SiGe5P6 (Cm): the strain along [100] under uniaxial stress that gives a minimum direct gap of 1.40 eV within 0.02 eV is sought. Each run uses PBE0@PBE in GPAW. These calculations start from structures relaxed with PBE+D3(BJ). Only -1.2, 0, +1.2 and +2.4 % are open for calculation.

The first calculation, at -1.2 %, returns 1.35 eV.
Run one sat at the edge of the available settings and came out too low. With one side left to search, +1.2 % is next. Result: 1.52 eV.
The last two runs put the target at about -0.5 % on a straight line. The closest setting, 0 %, gives 1.43 eV.
Result of the search: no setting fits. The neighbours -1.2 % and 0 % bracket 1.40 eV, but both lie outside the tolerance. Closest is 0 % with 1.43 eV. A straight line through both results crosses 1.40 eV at roughly -0.5 %.